## Tuning the lattice parameter c of TiSi3O8 (P3m1) by share of Si replaced by Sn

At what share of Si replaced by Sn is the lattice parameter c of TiSi3O8 (P3m1) equal to 8.9560 Å, within 0.0600 Å? MACE-MPA-0 calculations in MACE give the answer. The search is limited to 0, 33.3, 66.7 and 100 %, as runs at other settings are not possible.

A run at 66.7 % yields 9.8497 Å. The result is too high, and a single run cannot tell which way to move. At 33.3 % it is 9.2881 Å. A linear estimate from the last two runs puts the target near 14 %. The closest setting, 0 %, gives 8.9828 Å. The result lies within the tolerance, so no further run is needed.

For reference, the runs above are listed here in the order they were done.

| share replaced (%) | c (Å) |
|---|---|
| 66.7 | 9.8497 |
| 33.3 | 9.2881 |
| 0 | 8.9828 |